The question: at which pressure does the lattice parameter c of SnSiO4 (R-3m) reach 27.8211 Å, within 0.0300 Å? We answer it with rigid-ion Morse calculations in LAMMPS. Only 0, 2, 4 and 8 GPa can be used as settings.

Starting at 0 GPa gives 28.1900 Å.

The current result is too high. We know that pressure usually shortens the lattice parameters. So we move to 4 GPa. The result there is 27.8366 Å.

The result lies within the tolerance, so the search is over.